Among 11 crystals with the rock-salt structure, we look for one with a lattice thermal conductivity at 300 K of 7 W/(m K), to within 1 W/(m K). Calculations use PBEsol in Quantum ESPRESSO, one candidate per run. The candidates and their transverse speed of sound, as found in earlier calculations, are these:

| candidate | transverse speed of sound (km/s) |
|---|---|
| CaS | 4.0 |
| CaSe | 3.0 |
| MgS | 4.5 |
| PbS | 2.0 |
| ZnO | 3.2 |
| SrTe | 2.1 |
| SrO | 3.4 |
| NaF | 3.4 |
| NaCl | 2.6 |
| SrS | 3.0 |
| SrSe | 2.5 |

We choose candidates with one rule in mind: in earlier results for crystals with the rock-salt structure, those with a higher transverse speed of sound mostly had a higher lattice thermal conductivity at 300 K.

1. Candidate one: CaSe. Result: 15 W/(m K).
2. The value is above the target. A lower transverse speed of sound is therefore sought, and PbS (2.0 km/s) is calculated next, giving 2 W/(m K).
3. Drawing a straight line through the two latest results gives a transverse speed of sound of about 2.4 km/s. We take SrSe, at 2.5 km/s the closest of those left, and get 15 W/(m K).
4. From the last two results, a linear estimate places the target at a transverse speed of sound of about 2.2 km/s. Among the candidates left, SrTe with 2.1 km/s is nearest. It gives 9 W/(m K).

The search ends here without a match. Going by the results so far and the rule that guided the search, the crystal we want should have a transverse speed of sound between 2.0 km/s and 2.1 km/s, but none of the untried candidates falls in that range. The closest result came from SrTe, at 9 W/(m K).